Which of 10 crystals that contain aluminium gives a formation energy of −0.26 eV/atom? We accept results within 0.06 eV/atom. Calculations use PBEsol in VASP 6.6.1, one candidate at a time.

Earlier calculations cover the mean nearest-neighbour distance of each candidate. The values are collected in this table.

| candidate | structure | mean nearest-neighbour distance (Å) |
|---|---|---|
| YAl3Ga2N6 | Cm | 1.93 |
| LaYAl2O6 | P-3m1 | 1.94 |
| AlTlAs2 | P4/mmm | 2.78 |
| ScAlN2 | Pmm2 | 2.09 |
| Hf4AlGa | P4/mcc | 2.76 |
| YAl4N5 | I4/m | 1.98 |
| Al6Cu2Rh | P2/m | 2.50 |
| AlCoNiCu | I-4m2 | 2.50 |
| Zr2HfAlN4 | Pmm2 | 2.16 |
| Al4GaSb4As | Cm | 2.59 |

For crystals that contain aluminium, earlier results link mean nearest-neighbour distance and formation energy. A larger mean nearest-neighbour distance usually means a higher formation energy. The choice follows that link.

First up is ScAlN2, with a formation energy of −1.63 eV/atom. Too low. We move to a larger mean nearest-neighbour distance and try Al6Cu2Rh (2.50 Å). The result is −0.26 eV/atom. This crystal matches the target within the tolerance. The search is done.